Aim: find the strain along [001] under uniaxial stress at which HfNb2MoC4 (C2/m) has a density of 9.42 g/cm³, within 0.01 g/cm³. Method: PET-MAD-S 1.6, run in UPET. Calculations are limited to -1.5, -0.75, 0, +0.75 and +1.5 %.

At 0 %, the first calculation gives 9.38 g/cm³. -0.75 % is tried next because the value so far is too low and stretching a crystal usually lowers its density. The result is 9.42 g/cm³. The result is within the tolerance. The search is complete after two runs.